# Selecting one of the crystals of three elements by Fermi velocity

The aim was to find, among 12 crystals of three elements, one whose Fermi velocity is 6.187 ×10⁵ m/s to within 0.100 ×10⁵ m/s. I used r2SCAN in the unnamed code and calculated one candidate at a time. The structures used here were relaxed beforehand with PBEsol.

The mean atomic mass of each candidate is already known and is listed below.

```json
[
  {"candidate": "ScCoH2 (Pmmm)", "mean atomic mass (u)": 26.48},
  {"candidate": "CoCu2Mo (P4mm)", "mean atomic mass (u)": 70.49},
  {"candidate": "CoCu2Ag (P3m1)", "mean atomic mass (u)": 73.47},
  {"candidate": "TaSiC2 (R-3m)", "mean atomic mass (u)": 58.26},
  {"candidate": "TaNbSi2 (R-3m)", "mean atomic mass (u)": 82.51},
  {"candidate": "NbSiC2 (P-4m2)", "mean atomic mass (u)": 36.25},
  {"candidate": "MnNi2Sn (Heusler)", "mean atomic mass (u)": 72.76},
  {"candidate": "Nb2SeC (Imm2)", "mean atomic mass (u)": 69.20},
  {"candidate": "ZnSnTe2 (Cm)", "mean atomic mass (u)": 109.82},
  {"candidate": "TaCrN2 (Cm)", "mean atomic mass (u)": 65.24},
  {"candidate": "Al2CoIr (P4/mmm)", "mean atomic mass (u)": 76.28},
  {"candidate": "NiCu2Ag (I4/mmm)", "mean atomic mass (u)": 73.41}
]
```

Among crystals of three elements, earlier results show that those with a higher mean atomic mass mostly have a higher Fermi velocity. I used this to guide the choice.

A first run for MnNi2Sn gives 5.749 ×10⁵ m/s. Too low, so I looked for a higher mean atomic mass and took Al2CoIr (76.28 u). The result is 6.731 ×10⁵ m/s. Too high, so I looked for a lower mean atomic mass and took NiCu2Ag (73.41 u). The result is 6.185 ×10⁵ m/s. I therefore take this crystal as the answer to the search, after three runs in total.